### Screening crystals of space group Cmmm for a specified Fermi velocity

Among 15 crystals of space group Cmmm, we seek a Fermi velocity of 5.6 ×10⁵ m/s, within 0.1 ×10⁵ m/s. Each trial is one PBE calculation in Quantum ESPRESSO 7.5. From earlier calculations, the candidates have the following values of volume per atom.

| candidate | volume per atom (Å³) |
|---|---|
| ZrVSi2 | 15.4 |
| FeCoPt2 | 13.8 |
| CoCu | 11.5 |
| ZrSi | 18.2 |
| Ni3Cu | 11.2 |
| FeCoPd2 | 13.6 |
| HfTiSi2 | 16.2 |
| InAg2Sn | 21.6 |
| AgW | 16.8 |
| TaV | 16.0 |
| MoSi | 14.4 |
| NbV | 15.9 |
| VSi | 13.0 |
| CoCu2Ag | 13.2 |
| FeCoNi2 | 11.1 |

Earlier results for crystals of space group Cmmm show volume per atom and Fermi velocity mostly rising together: a larger volume per atom, a higher Fermi velocity. The next candidate is chosen accordingly.

1. Candidate 1 is CoCu2Ag, which gives 3.1 ×10⁵ m/s.
2. The result is below the target, so we move to a larger volume per atom and take AgW, at 16.8 Å³. Result: 5.6 ×10⁵ m/s.

AgW meets the target with 5.6 ×10⁵ m/s, after two runs.